Search among crystals that contain aluminium for a target minimum direct gap

Calculations with LDA in GPAW 26.7.0 were run on 11 crystals that contain aluminium, one at a time, to find one whose minimum direct gap reached 2.929 eV within 0.100 eV. The calculations started from structures already relaxed with PBE.

The mean atomic mass of each candidate was already known:

| candidate | mean atomic mass (u) |
|---|---|
| YAl4GaN6 (Cm) | 29.2 |
| TaAlO4 (I4_1/a) | 45.3 |
| AlH3 (Pnnm) | 7.5 |
| AlCuS2 (I-42d) | 38.7 |
| Al3SbAs2 (P3m1) | 58.8 |
| YScAl2O6 (P-3m1) | 28.4 |
| YScAl2N4 (Pmm2) | 30.5 |
| Al3GaO6 (Pm) | 24.7 |
| AlH3O3 (P2_12_12_1) | 11.1 |
| Sc2AlGaSe6 (R3) | 66.0 |
| YAlInN3 (P3m1) | 45.5 |

Previous results for crystals that contain aluminium had shown that the minimum direct gap was mostly smaller where the mean atomic mass was higher. This was used to pick candidates. Run 1 was on YScAl2O6. The minimum direct gap came to 4.035 eV. Since the value was too high, the next candidate needed a higher mean atomic mass. AlCuS2, at 38.7 u, was run and gave 1.464 eV. Linear estimate from the last two results: target at a mean atomic mass of about 32.8 u. Closest remaining candidate was YScAl2N4 (30.5 u). Result: 0.870 eV. For YScAl2N4, the result moved away from the target, against the expected trend. The mean atomic mass alone did not settle it. The search was continued. Since the value was too low, the next candidate needed a lower mean atomic mass. YAl4GaN6, at 29.2 u, was run and gave 2.916 eV. Its result lay within the tolerance, so this was the crystal looked for. The search ended after four runs.